A search among films with (100) faces for a chosen ionisation energy

The search covered 14 films with (100) faces, and the aim was an ionisation energy of 8.2 eV, within 0.1 eV. The ionisation energy was obtained for each candidate in turn with HSE06@PBE in GPAW. Relaxation of the crystal structures had been carried out earlier, with r2SCAN.

The band gap of each candidate was known from earlier calculations and is listed in the following table.

```
candidate,crystal structure,film,band gap (eV)
HfGeO4(100),Cmmm,6.5 Å,3.4
Zn2CdS3(100),Cmc2_1,11.9 Å,3.3
SiGeO4(100),P2_1,13.0 Å,3.4
CdHgS2(100),Pmn2_1,6.3 Å,2.5
Zn2CdSeS2(100),I-4m2,7.9 Å,2.8
Li2GePbS4(100),I-42m,6.5 Å,2.8
CsRbO2(100),Imm2,6.3 Å,2.1
AlGa2Sb2As(100),Imm2,4.3 Å,1.4
HfSnO4(100),P2_1/m,11.3 Å,3.7
CsAuBr3(100),I4/mmm,3.8 Å,1.6
ZnCd2Se2S(100),I-4m2,10.5 Å,2.2
LaHS(100),P4/nmm,4.1 Å,3.7
AlInP2(100),P-4m2,10.0 Å,1.6
ZrSe2(100),Pca2_1,10.0 Å,1.7
```

Previous results had indicated that, among films with (100) faces, a larger band gap usually meant a higher ionisation energy, and candidates were chosen with this in view.

1. The first candidate was Zn2CdSeS2(100), whose ionisation energy came out at 6.5 eV.
2. The result fell short of the target, and a candidate with a larger band gap was chosen, HfSnO4(100) at 3.7 eV. This gave 8.2 eV.

This crystal was therefore the one sought, and the search ended after two runs.